We determine the strain along [0001] under uniaxial stress at which the density of ScGaBi2O6 (R3) reaches 8.206 g/cm³ within 0.004 g/cm³, using PBEsol calculations in VASP 6.6.1. Calculations are available only at the following settings: -1.5, -1, -0.5 and 0 %.

The first run, at 0 %, gives 8.181 g/cm³.

The current value is too low. Since stretching a crystal usually lowers its density, the next run uses -0.5 % and gives 8.207 g/cm³. This agrees with the target within the tolerance. The search ends after two runs.